### Finding a target band gap among crystals that contain oxygen

We look for a crystal with a band gap of 4.3 eV, allowing 0.2 eV, among 11 crystals that contain oxygen. One candidate at a time is calculated with WC in Quantum ESPRESSO. All structures were first relaxed with LDA. Only then were the listed properties calculated, with a different method.

Each candidate's mean atomic mass is known from the start and appears in the following table.

| candidate | mean atomic mass (u) |
|---|---|
| Sr2ZrSnS2O4 (I4/m) | 51.3 |
| LiBO2 (P3m1) | 12.4 |
| Sc2TiSiO7 (Cm) | 25.3 |
| Si2GeO6 (C222) | 25.0 |
| Na2H2SO (Pm) | 16.0 |
| NiHgPd2O4 (C2/m) | 67.0 |
| CaMnSO2 (P4/mmm) | 31.8 |
| Sc2Ti2O7 (C2/m) | 27.1 |
| MnAuC2O6 (R-3) | 37.2 |
| WSnO5 (Pmn2_1) | 54.6 |
| CoHgPd2O4 (C2/m) | 67.0 |

To choose among the candidates, we use what earlier results for crystals that contain oxygen show: a higher mean atomic mass mostly comes with a smaller band gap.

1. For Na2H2SO, the first candidate, the calculated band gap is 3.0 eV.
2. The result falls short, and the next choice is LiBO2, whose mean atomic mass of 12.4 u is lower. It yields 4.2 eV.

This crystal meets the target of 4.3 eV, and the search stops after two runs.